The biaxial strain in the (001) plane at which Si2N2O (Cmc2_1) reaches a target minimum direct gap

The aim is to find the biaxial strain in the (001) plane at which the minimum direct gap of Si2N2O (Cmc2_1) reaches 4.61 eV, to within 0.04 eV. The minimum direct gap is calculated with PBEsol in VASP. Calculations are available only at the following settings: -2.4, -1.2, 0, +1.2 and +2.4 %.

The search begins at 0 %, which gives 4.94 eV. The value is too high. As a single run gives no direction, a second is made at +1.2 %, giving 4.77 eV. A straight line through the last two runs reaches the target at about +2.3 %. The nearest available setting is +2.4 %, which gives 4.60 eV. The result agrees with the target of 4.61 eV within the tolerance, so the search stops here.